Goal: find the biaxial strain in its plane that gives Sb2Te3 (single layer) a band gap of 0.70 eV, to within 0.02 eV. Method: LDA in FLEUR. Before these calculations, the structures had been relaxed with PBE. The available settings are -3, -1.5, 0, +1.5 and +3 %. No other values can be run.

Starting at +1.5 % gives 0.49 eV.

This is too low. One run does not show which way to go. So a second run is made at −1.5 %. It gives 0.71 eV. The result lies within the tolerance, so the search is over.